## Searching crystals of space group Fd-3m that contain oxygen for a given lattice parameter a

Here we look for a crystal among 11 crystals of space group Fd-3m that contain oxygen with a lattice parameter a of 10.1259 Å, within 0.1000 Å, calculating the lattice parameter a with PBE in SIESTA candidate by candidate.

To guide the choice, the mean atomic mass is known for all candidates:

```
candidate,mean atomic mass (u)
CsAlO2,48
SiO2,20
Ta2Pb2O7,81
GeO2,35
La2Sn2O7,57
Lu2Ti2O7,51
SnO2,50
La2Hf2O7,68
Y2Ge2O7,40
In2Ge2O7,44
Nb2Hg2O7,64
```

In earlier results for crystals of space group Fd-3m that contain oxygen, the ones with a higher mean atomic mass mostly had a larger lattice parameter a as well. This serves as a guide for the search.

First up is La2Sn2O7, with a result of 10.8833 Å. To bring the value down, a crystal with a lower mean atomic mass is needed. CsAlO2, with a mean atomic mass of 48 u, gives 8.2273 Å. The last two results, joined by a straight line, suggest a mean atomic mass of about 54 u. Next is therefore Lu2Ti2O7, at 51 u, the nearest remaining candidate, giving 10.0935 Å. That is close enough to 10.1259 Å, which makes this the crystal the search was after.